The question is which biaxial strain in the (0001) plane gives GeC (R-3m) an elastic constant C13 of 31.6 GPa, within 2.0 GPa. It was answered by calculations with PBEsol in Quantum ESPRESSO. Bear in mind that we can only look at -2.4, -1.2, 0, +1.2 and +2.4 %, since those are the settings for which runs can be done here.

The search begins at -1.2 %, which gives 43.5 GPa. Too high so far, and one point is not enough to choose a direction. The second run, at +1.2 %, gives 30.6 GPa. That meets the target within the tolerance, which ends the search after two runs. An interpolation between the runs puts the point where the value equals 31.6 GPa at about +1.01 %.